# Adjusting the biaxial strain in the (001) plane to set the strain normal to the plane of MgZn3O4 (Pmm2)

The search concerned MgZn3O4 (Pmm2): at which biaxial strain in the (001) plane would its strain normal to the plane be 2.030 %, within 0.200 %? It was carried out with BLYP+D3 in SIESTA. No settings other than -1.5, -0.75, +0.75 and +1.5 % could be used for the runs.

A first run was made at -0.75 %. It gave 1.251 %.

So far the result had been too low. It is known that a crystal that is stretched in a plane usually gets thinner across it. The search therefore moved to -1.5 %, and this gave 2.498 %.

Although the target of 2.030 % lay between the results of the adjacent settings -1.5 % and -0.75 %, neither result fell within the tolerance. -1.5 % came closest, giving 2.498 %. Interpolating linearly between the two results, the target would have been reached at about -1.22 %.